At which biaxial strain in the (0001) plane does the volume per atom of Si7Ge (R3) come to 19.35 Å³, within 0.03 Å³? This is found out here by a series of calculations with r2SCAN, carried out in the unnamed code. For this question, the settings at which runs can be carried out are 0, +0.8, +1.6 and +2.4 %, and no others.

A value of 18.65 Å³ is found in the first run, which is made at 0 %. A value that is too low has been obtained. As stretching a crystal usually gives it more volume, the next run is made at +1.6 %. This run yields 19.11 Å³. If a straight line is drawn through the last two results, the target is reached at about +2.43 %. The run is made at the nearest available setting, +2.4 %, and gives 19.34 Å³. The result is close enough to the target, 19.35 Å³, and no further runs are needed. In total, three runs were made.